For BeSe (zinc blende), we search for the thickness of a film with (110) faces that yields an ionisation energy of 6.582 eV within 0.020 eV, running HSE06 calculations in VASP. The crystal structures rest on a relaxation with PBEsol, carried out before the present calculations. Only the settings 3.6, 5.4, 7.3 and 9.1 Å enter the calculations, so the answer must come from among them.

A first run at 3.6 Å returns 6.942 eV. With the first run at the edge of the range and its value too high, every remaining candidate lies on one side. The search turns to 5.4 Å and obtains 6.696 eV.

A further step in the same direction, to 9.1 Å, follows and gives 6.579 eV. This meets the target of 6.582 eV within the tolerance, so no further runs are needed.